The question addressed here was at which strain along [110] under uniaxial stress the uniaxial stress of TiCoSb (half-Heusler) would equal -4.7 GPa to within 0.5 GPa. It was answered with LDA calculations in SIESTA. The grid of settings comprised -2.4, -1.2, +1.2 and +2.4 % only.

At +1.2 %, the initial calculation yielded 2.4 GPa. Because more stretching needs more tensile stress, and the result up to that point was too high, -1.2 % was chosen next. It gave -2.5 GPa. A straight line through the last two runs reached the target at about -2.3 %. The nearest available setting was -2.4 %, which gave -4.9 GPa. This was within the tolerance, and the search ended.